### Finding the share of S replaced by Se at which YAuS2 (P3m1) reaches a given band gap

At what share of S replaced by Se does the band gap of YAuS2 (P3m1) reach 0.612 eV, to within 0.010 eV? We answer this with calculations using HSE06 in the unnamed code. The calculations were done on structures relaxed beforehand with a separate method, PBE. The setting cannot be varied freely here, because results can be obtained at 0, 16.7, 66.7, 83.3 and 100 % and at no other values.

Starting at 16.7 %, we find 0.836 eV. The value is above the target. Since one run alone does not show the direction, we try 66.7 % next and obtain 0.705 eV. The last step went the right way but not far enough, so we continue further to 83.3 %. This gives 0.653 eV. If the last two results are joined by a straight line, the target falls at about 96 %. We calculate at 100 %, the available setting nearest to it, and get 0.615 eV. The result is within the tolerance of the target, so we stop here, having made four runs.